Find the strain along [001] under uniaxial stress for which the volume per atom of SiC (zinc blende) equals 10.27 Å³, within 0.01 Å³. The calculations use LDA and run in VASP 6.6.1. The allowed settings are -2.4, -1.2, 0, +1.2 and +2.4 %. We cannot run a calculation at any other setting.

Start with 0 %. The calculation returns 10.22 Å³.

We have a value that is too low. It is known that stretching a crystal usually gives it more volume. This points to +1.2 % as the next setting. That run gives 10.28 Å³.

That is within the tolerance, and no further run is needed.

For exactly 10.27 Å³, interpolation between the runs gives about +1.00 %.